### K4CuAgP2 (C2/m): setting the volume per atom by means of the biaxial strain in the (100) plane

Which biaxial strain in the (100) plane brings the volume per atom of K4CuAgP2 (C2/m) to 26.837 Å³, within 0.030 Å³, was established by successive PBEsol calculations with GPAW 26.7.0. Calculations are available only at 0, +0.5, +1 and +1.5 %, so the search is confined to these settings.

At 0 %, the initial run yields 26.327 Å³. It is known that stretching a crystal usually gives it more volume. As the result so far was too low, the search continued with +1 %, yielding 26.665 Å³. A straight line through the last two results reaches the target at about +1.51 %. The nearest available setting is +1.5 %, which gives 26.834 Å³. This lies within the tolerance, and the search ended there.